For TaNbAl2O8 (Cm), the strain along [010] under uniaxial stress is sought at which a band gap of 3.71 eV is obtained, with a tolerance of 0.01 eV. All runs were carried out with PBEsol in Quantum ESPRESSO 7.5. Only the settings -4.5, -3, -1.5 and 0 % could be sampled in the runs.

The search is started at -4.5 %, which yields 3.79 eV.

A value that was too high was obtained at the extreme setting used first, so that only one side of the range was left to be searched. The calculation with -1.5 % gave 3.71 eV. Since the deviation from 3.71 eV is within the tolerance, this setting was accepted and the search was terminated after two runs.